The strain along [001] under uniaxial stress needed for a given density of ZrTa2Nb3N6 (Cm)

This section finds the strain along [001] under uniaxial stress at which the density of ZrTa2Nb3N6 (Cm) comes to 10.30 g/cm³, within 0.01 g/cm³, using calculations with PET-MAD-S 1.6 in UPET. Calculations are available only at -1.5, -0.75, 0, +0.75 and +1.5 %.

Starting at 0 %, the result is 10.40 g/cm³.
So far the value is too high. It is known that stretching a crystal usually lowers its density, and this points to +0.75 % as the next setting. The calculation there gives 10.35 g/cm³.
On a straight line through the last two runs, the target falls at roughly +1.50 %. The next run is therefore at +1.5 %, which gives 10.30 g/cm³.
That is close enough to the target of 10.30 g/cm³, and the search stops here.